Search over biaxial strain in the (001) plane for the volume per atom of Sr2HfTiO6 (I4/m)

Goal: find the biaxial strain in the (001) plane at which the volume per atom of Sr2HfTiO6 (I4/m) reaches 13.510 Å³, within 0.060 Å³. Calculations with MACE-MPA-0 in MACE. The grid of settings is fixed at -3, -1.5, 0, +1.5 and +3 %, so every run has to use one of these.

Starting at 0 %: 13.084 Å³.

As stretching a crystal usually gives it more volume, a value that is too low calls for a step toward +1.5 %. That run gives 13.351 Å³.

Straight-line estimate: +2.4 %. Next run at +3 %, the nearest available, returns 13.630 Å³.

Between +1.5 % and +3 % there is no further setting, and neither hits 13.510 Å³ within tolerance. Best result: +3 %, at 13.630 Å³. Interpolating linearly between the two gives about +2.4 % for the target.